Suppose we need an ionisation energy of 7.524 eV, within 0.070 eV, and have 13 films with (110) faces that contain chlorine to choose from. Using HSE06@PBE in GPAW 26.7.0, we calculate the ionisation energy of one candidate after another. The structures themselves were relaxed with PBEsol, not with the method used for the values.

We start from the band gap values of the candidates, which come from earlier calculations:

| candidate | crystal structure | film | band gap (eV) |
|---|---|---|---|
| RbKCl2(110) | – | 9 Å, Rb at the surface | 5.6 |
| RbK2Cl3(110) | I4/mmm | 9.5 Å | 6.1 |
| RbCl(110) | CsCl type | 8.2 Å | 5.4 |
| AgCl(110) | rock salt | 21.2 Å | 2.4 |
| NaCl(110) | rock salt | 4.0 Å | 5.8 |
| CsKCl2(110) | – | 9 Å, Cs at the surface | 5.1 |
| CsTlICl(110) | P4mm | 10.2 Å | 3.4 |
| CsCl(110) | CsCl type | 5.7 Å | 5.6 |
| LiAgCl2(110) | P4/mmm | 5.3 Å | 3.2 |
| CaCl2(110) | fluorite | 9.4 Å | 5.9 |
| Li3Al3Cl2F10(110) | – | 9 Å, Cl at the surface | 6.8 |
| CsRbCl2(110) | P4/mmm | 10.1 Å | 5.8 |
| LiCl(110) | rock salt | 9.0 Å | 6.3 |

In earlier results for films with (110) faces that contain chlorine, the ionisation energy mostly rises with the band gap, so a larger band gap points to a higher ionisation energy. This guides our choice.

Starting with Li3Al3Cl2F10(110), we get an ionisation energy of 9.243 eV.

That is too high, so the next crystal should have a smaller band gap: CsKCl2(110), with 5.1 eV. It gives 5.810 eV.

Draw a straight line through the last two results: it reaches the target at a band gap of about 5.9 eV. Among those left, CaCl2(110) with 5.9 eV is nearest. Its result is 7.269 eV.

A linear estimate from the last two results points to a band gap near 6.0 eV. The closest remaining candidate is RbK2Cl3(110), at 6.1 eV, which gives 7.151 eV.

RbK2Cl3(110) does not follow the rule of thumb, since its result is further from the target. So band gap is only a rough guide, and the search continues. Since the value is too low, the next candidate has a larger band gap: LiCl(110) with 6.3 eV, giving 7.594 eV.

So this is the crystal we wanted, found after five runs.